Finding the strain along [110] under uniaxial stress that gives FeCo (CsCl type) the wanted volume per atom

The question was which strain along [110] under uniaxial stress brings the volume per atom of FeCo (CsCl type) to 11.80 Å³, give or take 0.01 Å³. I answered it with RPBE runs in SIESTA. We can only run it at -3, -2, -1 and 0 %.

The first run, at 0 %, gave 11.91 Å³.

So far the value is too high. Since stretching a crystal usually gives it more volume, the next setting should be -2 %. It gives 11.85 Å³.

A linear estimate from the last two runs puts the target near -3.7 %. I used -3 %, the closest setting available. The result was 11.80 Å³.

This lies within the tolerance of the target. The search took three runs.